The question is which of 10 crystals of four elements has a longitudinal speed of sound of 6.827 km/s, within 0.100 km/s. Candidates were calculated one after another with LDA using VASP.

The candidates are listed below together with their known mean atomic mass.

| candidate | mean atomic mass (u) |
|---|---|
| Al2In2SbAs3 (Pm) | 79 |
| Al2In2SbAs3 (Amm2) | 79 |
| NaNbSeS (P-6m2) | 57 |
| BaSrHf2O6 (Fm-3m) | 68 |
| Al6Sb2As3P (Pmm2) | 55 |
| NaTaSO2 (P4/mmm) | 54 |
| AlGa2InO6 (R3) | 38 |
| Hg6TeSe3S2 (P3m1) | 136 |
| LuTaSi2O8 (I-4m2) | 45 |
| In2BAsP2 (Imm2) | 63 |

The selection was guided by earlier results for crystals of four elements, in which a higher mean atomic mass is mostly accompanied by a lower longitudinal speed of sound.

The calculation for Al2In2SbAs3 (Amm2), taken first, gave 4.529 km/s. As the value fell short of the target, AlGa2InO6, whose mean atomic mass is lower at 38 u, was calculated next and gave 7.444 km/s. By a linear estimate from the two latest results, the target corresponds to a mean atomic mass of about 47 u. The closest remaining candidate, LuTaSi2O8 at 45 u, yielded 7.378 km/s. The target having been exceeded, Al6Sb2As3P was chosen for its higher mean atomic mass of 55 u. Its calculation gave 5.586 km/s. A straight line through the last two results places the target at a mean atomic mass of about 48 u. Of the remaining candidates, NaTaSO2 comes nearest (54 u), and it gave 6.876 km/s. The result matches the target of 6.827 km/s, and the search among the crystals was ended.